Screening crystals that contain hafnium by mean nearest-neighbour distance

Using PBE in VASP, candidates among 12 crystals that contain hafnium are calculated one by one until one has a mean nearest-neighbour distance within 0.040 Å of 1.850 Å.

Known in advance is the mean atomic mass of every candidate:

\begin{tabular}{lrr}
\hline
candidate & structure & mean atomic mass (u) \\
\hline
ZrHf3C4 & R-3m & 84 \\
HfSn2Pb3O9 & P4/mmm & 79 \\
ZrHfSi2O8 & Cmmm & 38 \\
HfCoSi2Ge2 & R3m & 73 \\
HfC & WC type & 95 \\
HfAu & CsCl type & 188 \\
Hf2V2SiGe & P4mm & 93 \\
Hf2Ti2VN5 & I4/mmm & 57 \\
HfSi4GeN8 & R3m & 34 \\
HfNb2Pb3O9 & P4/mmm & 75 \\
HfRuSb & half-Heusler & 134 \\
HfSnSe4 & Cmmm & 102 \\
\hline
\end{tabular}

Among crystals that contain hafnium, a higher mean atomic mass has mostly gone with a larger mean nearest-neighbour distance in earlier results, so the search uses this as a guide.

For HfSn2Pb3O9, the first candidate, the calculation gives 2.232 Å.

To bring the value down, HfSi4GeN8 is taken next, since its mean atomic mass is lower (34 u). The result is 1.872 Å.

The search therefore ends here, after two runs, with the crystal that reaches 1.850 Å.